The question considered here is which of 14 crystals that contain tin reaches a refractive index of 1.51 to within 0.04. Calculations in VASP with PBEsol address it, candidate by candidate. Values of the minimum direct gap, obtained in earlier calculations, are available for all candidates and are given below.

```
candidate          minimum direct gap (eV)
K2GeSnO4 (C2)                         2.64
MgSnN2 (R-3m)                         2.11
SiGe2SnO8 (P2/m)                      1.72
Cs2SnF6 (P-3m1)                       5.61
HfSnPb2O6 (I4mm)                      2.65
Cs2SnCl6 (Fm-3m)                      2.61
SnSiO4 (F-43m)                        2.97
Si2GeSnO8 (P-1)                       2.46
SnSiO4 (P321)                         2.23
ZrSi2SnO8 (I-4m2)                     2.81
SiSn3C4 (P-43m)                       1.71
Si3SnO8 (Fmm2)                        3.49
SnO2 (Fddd)                           2.00
Ti2GeSnO8 (Immm)                      1.52
```

Earlier results for crystals that contain tin show that those with a larger minimum direct gap mostly have a lower refractive index. This tendency guides the choice of candidates here. The search begins with SiSn3C4, for which the calculation gives 3.04. Since the result exceeds the target, the next candidate is chosen with a larger minimum direct gap. This is Cs2SnF6, with a minimum direct gap of 5.61 eV, and its calculation yields 1.52. The deviation from the target lies within the tolerance. This crystal is accordingly the one sought, found after two runs.